Search among 13 crystals that contain arsenic for a minimum direct gap of 2.43 eV, within 0.08 eV. Each candidate is calculated separately with r2SCAN, using VASP 6.6.1. The geometries come from an earlier relaxation with PBE.

The table below gives the known mean atomic mass of each candidate.

```
candidate     structure  mean atomic mass (u)
AlGa2As3         P6_3mc                  65.2
Al3SbAs2           P3m1                  58.8
Al4As3P            Pmm2                  45.5
KHfAsCl2          P-6m2                  72.7
Al3GaAsP3          Pmm2                  39.8
Al2In2SbAs2P         Pm                  73.3
Al4GaSbAs4          R3m                  59.9
Li2NbAsO6            R3                  27.8
AlGa2AsP2          Imm2                  50.5
Mg2AsBr             R3m                  50.9
In4AsP3            Amm2                  78.4
In5AsP4           I-4m2                  77.3
AlIn4As4P           R3m                  81.7
```

For crystals that contain arsenic, earlier results indicate that the minimum direct gap is mostly smaller where the mean atomic mass is higher. The choice of candidates follows this trend.

For In4AsP3, the first candidate, the calculated minimum direct gap is 0.55 eV. The value is below the target. The next candidate, Al3GaAsP3, has a lower mean atomic mass of 39.8 u and yields 1.90 eV. Too low. Next is a crystal with a lower mean atomic mass, namely Li2NbAsO6 (27.8 u), which gives 3.26 eV. After three runs, the search stops here. The rule and the results so far place the mean atomic mass of the wanted crystal between 27.8 u and 39.8 u. No untried candidate has a mean atomic mass in that range. The closest value came from Al3GaAsP3, with 1.90 eV.